Among 11 crystals of space group I-42m, which has a band gap of 3.740 eV, within 0.070 eV? To find out, we calculated the band gap of one candidate at a time with LDA in GPAW.

The table below gives the mean nearest-neighbour distance for each candidate, as obtained in earlier calculations.

| candidate | mean nearest-neighbour distance (Å) |
|---|---|
| Au2HgSiTe4 | 2.610 |
| CdCu2SnSe4 | 2.421 |
| Li2CdSnS4 | 2.386 |
| Al3InP4 | 2.371 |
| LaLuAl2O6 | 1.974 |
| In4As3P | 2.557 |
| Ga4As3P | 2.392 |
| KYNb2O6 | 2.090 |
| Al4As3P | 2.393 |
| SrTi2PbO6 | 2.075 |
| CdCu2SnS4 | 2.308 |

Among crystals of space group I-42m, a larger mean nearest-neighbour distance mostly goes with a smaller band gap, according to earlier results. This guides which candidate to try next. The first candidate is SrTi2PbO6, whose band gap comes out as 1.786 eV. The value lies below the target. A crystal with a smaller mean nearest-neighbour distance is therefore next: LaLuAl2O6, whose mean nearest-neighbour distance is 1.974 Å. It gives 3.774 eV. With 3.774 eV, the result for LaLuAl2O6 is within the tolerance, and the search ends after two runs.